Using PBE in CP2K 2026.2, the pressure is varied until the density of NbWMo (P3m1) lies within 0.010 g/cm³ of 12.591 g/cm³. Only the settings 0, 2, 4 and 6 GPa were available for the runs.

Starting at 0 GPa, the calculation gives 12.494 g/cm³. The value so far is too low. Since pressure raises the density, the next setting is 2 GPa, which gives 12.594 g/cm³. Here the target of 12.591 g/cm³ is met within the tolerance, after two runs in total. Between the runs, an interpolation places the setting for exactly 12.591 g/cm³ near 1.94 GPa.